The search is for one of 11 crystals of space group Imm2 with a minimum optical phonon frequency of 90 cm⁻¹, give or take 3 cm⁻¹. Each candidate is calculated in turn with PBE in VASP. The bulk modulus of every candidate is known from previous calculations. Here they are:

| candidate | bulk modulus (GPa) |
|---|---|
| AlGa2N3 | 178 |
| Al2BAs2P | 86 |
| Al2GaAs3 | 65 |
| In5SbAs2P2 | 49 |
| AlGa2As3 | 63 |
| Si3Ge2Sn | 67 |
| YScInN3 | 167 |
| Al2CuAg | 100 |
| Ga5Sb4As | 47 |
| AlGa2AsP2 | 73 |
| Al3Ga2As2P3 | 74 |

The choice is guided by a pattern seen earlier in crystals of space group Imm2. Those whose bulk modulus is higher mostly have a higher minimum optical phonon frequency.

AlGa2As3 goes first, and its minimum optical phonon frequency comes out at 76 cm⁻¹. The value lies below the target. A crystal with a higher bulk modulus should help, so Al2BAs2P (86 GPa) is next, giving 89 cm⁻¹. That matches the target of 90 cm⁻¹, so this crystal is the one the search was after.